This search looked for a crystal among 11 crystals that contain gallium whose transverse speed of sound was 2.169 km/s to within 0.040 km/s. Each candidate was calculated separately with PET-OMat-S in UPET. Each candidate is listed below with its mean atomic mass, which was known before the search.

| candidate | mean atomic mass (u) |
|---|---|
| AlGaIn2Sb3As (Cm) | 96 |
| GaNiIrBi (Pmn2_1) | 132 |
| CaLiGa (P-6m2) | 39 |
| Ga3InAs2N2 (P3m1) | 63 |
| Ga3In4P7 (R3m) | 63 |
| GaCoAgAu (P4mm) | 108 |
| AlGaIn2Sb4 (R3m) | 102 |
| GaIn5N6 (P-6m2) | 61 |
| Al2Ga3As2P3 (R3m) | 51 |
| Ga5BAs6 (P3m1) | 67 |
| Ga4Ag2As2SeS3 (C2) | 68 |

For crystals that contain gallium, earlier results indicated that transverse speed of sound mostly fell as mean atomic mass rose, with a higher mean atomic mass giving a lower transverse speed of sound. Candidates were chosen accordingly.

Starting with Ga5BAs6, the result was 2.837 km/s. The value was too high. The search moved to a higher mean atomic mass with AlGaIn2Sb4 (102 u), which gave 2.048 km/s. A straight line through the last two results gave about 97 u for the mean atomic mass at the target. The candidate left closest to this was AlGaIn2Sb3As, at 96 u, and it gave 2.159 km/s. This crystal was within the tolerance of the target, and the search ended after three runs.